This memo records a search for the biaxial strain in the (0001) plane at which Al5GaN6 (P31m) has a band gap of 4.24 eV, within 0.02 eV, using r2SCAN in VASP. The geometries used here come from an earlier relaxation with PBEsol. Calculations can be carried out for -0.8, 0, +0.8 and +1.6 % only, and at no other setting.

Run 1 at -0.8 %: 4.55 eV. The first run used an end setting of the range and the result was too high. Only settings on one side remain. The next run uses +0.8 %, which gives 4.23 eV. The target of 4.24 eV is met within tolerance, and the search stops here. Interpolated between runs, the value would be exactly 4.24 eV at roughly +0.750 %.